Locating the pressure at which Cd4CuAs3 (P-6m2) attains a required lattice parameter c

Using GPAW with PBEsol, we determined which pressure brings the lattice parameter c of Cd4CuAs3 (P-6m2) to 8.629 Å, allowing a deviation of 0.010 Å. Runs are available at 0, 0.5, 1, 1.5 and 2 GPa and at no other settings.

Starting at 0 GPa, we obtain 8.803 Å.

Because pressure usually shortens the lattice parameters, a result that is too high points towards 1 GPa. The calculation at that setting gives 8.687 Å.

A linear estimate based on the last two points places the target near 1.50 GPa. We therefore ran at 1.5 GPa, the closest setting available, and obtained 8.632 Å.

This lies within the tolerance, and the search ends here.